# Finding the biaxial strain in the (0001) plane that gives GaIn3Te2Se2 (P3m1) the wanted mean nearest-neighbour distance

For GaIn3Te2Se2 (P3m1), we search for the biaxial strain in the (0001) plane that gives a mean nearest-neighbour distance of 2.710 Å, with a tolerance of 0.001 Å. The calculations use PBE+D3(BJ) in Quantum ESPRESSO. Calculations are limited to this set: 0, +1, +2 and +3 %.

The first setting is 0 %, which gives 2.686 Å. A value that is too low has to be corrected, and because stretching a crystal usually moves its atoms apart, the correction means going to +2 %. That run gives 2.702 Å. A linear estimate from the last two runs points to about +3.0 %. We take +3 %, the closest available setting, and get 2.710 Å. That falls within the tolerance, so the search is finished.